# Mean nearest-neighbour distance across crystals that contain tungsten

Goal: find, among 16 crystals that contain tungsten, a crystal whose mean nearest-neighbour distance is 2.1946 Å within 0.0300 Å. Calculations use SevenNet-l3i5 in SevenNet 0.13.0, one candidate at a time. The mean atomic mass of each candidate is already known and is listed below.

```
candidate        mean atomic mass (u)
HfWMo2N4 (P2/m)                 76.28
AlW6Si (Pm-3)                  144.76
RuWSi3Ge (P4mm)                 73.63
Ta2Co9W (P-3m1)                 89.68
Zr2V2ReW (C2/m)                109.06
TaWMo2 (F-43m)                 139.17
WSb2 (I4/mcm)                  142.45
Sr3FeWO7 (I4mm)                 51.21
Hg3W (I4/mmm)                  196.40
WMoN2 (P-3m1)                   76.95
ZrAlWC (P-6m2)                  78.51
TiWCN (P4/mmm)                  64.43
NbV2W3 (Cmmm)                  124.38
Ti2TaW (F-43m)                 115.13
WP2 (Cmc2_1)                    81.93
Ir4W (I4/m)                    190.54
```

Within crystals that contain tungsten, earlier results mostly pair a higher mean atomic mass with a larger mean nearest-neighbour distance. The selection follows this. A first calculation on ZrAlWC returns 2.3553 Å. Above target, so the next pick is Sr3FeWO7, whose mean atomic mass, 51.21 u, is lower. Result: 2.1186 Å. The linear estimate from the last two results is a mean atomic mass of about 59.98 u. Of the crystals left, TiWCN, at 64.43 u, is nearest, and it gives 2.1229 Å. The result lies below the target, so the search moves to a higher mean atomic mass. HfWMo2N4, at 76.28 u, gives 2.1971 Å. This is the crystal we were looking for, so the search stops here.